### Which of the crystals that contain lithium reaches a wanted elastic constant C33

Which of 10 crystals that contain lithium has an elastic constant C33 of 36.9 GPa, within 6.0 GPa? I calculate the elastic constant C33 with PET-OMAD-S in UPET 0.3.1, one candidate at a time. For each candidate, the mean nearest-neighbour distance is available from earlier calculations:

```
candidate   structure  mean nearest-neighbour distance (Å)
Li2Ge5         P4/mbm                                 2.72
Li2PbAsP         P4mm                                 2.59
KLiTe          P4/nmm                                 3.06
Li7TaO6            R3                                 1.92
Li2MoSnO6          R3                                 1.93
Li3As        P6_3/mmc                                 2.53
Li3In2           R-3m                                 2.82
Na2LiCuSe2      P-6m2                                 2.63
LiYTe2           R-3m                                 3.00
LiCoSe2          R-3m                                 2.46
```

I chose candidates with this in mind: among crystals that contain lithium, earlier results show that the elastic constant C33 is mostly lower where the mean nearest-neighbour distance is larger.

1. For Li2Ge5, the first candidate, I get 120.0 GPa.
2. That is too high, so I take a crystal with a larger mean nearest-neighbour distance next: LiYTe2, with 3.00 Å. It gives 51.7 GPa.
3. Drawing a straight line through the last two results, I expect the target at a mean nearest-neighbour distance of about 3.06 Å. KLiTe, with 3.06 Å, is nearest and gives 29.3 GPa.

I am ending the search without a match. From the results so far and the rule that guided the search, the crystal I want should have a mean nearest-neighbour distance between 3.00 Å and 3.06 Å, but none of the untried candidates falls in that range. The closest result was that of KLiTe, at 29.3 GPa.